Finding a crystal with a target elastic constant C33 among crystals of space group R3m

Suppose we need a crystal with an elastic constant C33 of 107.0 GPa, within 6.0 GPa, and we have 8 crystals of space group R3m to choose from. The elastic constant C33 is calculated with PBE in VASP, one candidate at a time.

The mean nearest-neighbour distance of each candidate is already known from earlier calculations, and the table below lists it.

```
candidate     mean nearest-neighbour distance (Å)
Zr2Co2SbAs                                   2.53
AlInP2                                       2.43
NaScPBr                                      2.75
Zn3Cd2Te3Se2                                 2.62
TiCrC                                        2.01
Ga5As2P3                                     2.41
Al7As5P2                                     2.44
Zn2BeHg2Te5                                  2.67
```

A helpful pattern comes from earlier results for crystals of space group R3m: when the mean nearest-neighbour distance is larger, the elastic constant C33 is mostly lower. We use this to decide where to look. To get started, we calculate Zn2BeHg2Te5 and obtain 81.7 GPa. That falls short of the target, so we move to a smaller mean nearest-neighbour distance and calculate Zn3Cd2Te3Se2 (2.62 Å). The result is 82.6 GPa. Since the result is too low, the next candidate should have a smaller mean nearest-neighbour distance. Zr2Co2SbAs, at 2.53 Å, gives 238.8 GPa. At this point the search has come to an end without a match. Judging from the results so far and the rule that guided the search, the crystal we are looking for should have a mean nearest-neighbour distance between 2.53 Å and 2.62 Å. However, none of the candidates we have not yet tried falls in that range, so there is nothing left to test. The closest result we obtained was that of Zn3Cd2Te3Se2, at 82.6 GPa, after three runs in total.